For BaO2 (I4/mmm), the strain along [110] under uniaxial stress is sought at which the uniaxial stress equals 2.043 GPa to within 0.200 GPa. The calculations use PBEsol+D3(BJ) in Quantum ESPRESSO. Runs may be made at -1.5, -0.75, +0.75 and +1.5 %. No other settings are possible.

The initial run at -1.5 % gives a value of -2.580 GPa. The value obtained is too low. Physically, more stretching needs more tensile stress. The search accordingly proceeds to +0.75 %, with a result of 1.123 GPa. A linear estimate through the two latest runs gives about +1.31 %. The run at the nearest setting, +1.5 %, yields 2.140 GPa. Since this is within the tolerance, the search is closed, having taken three runs in total.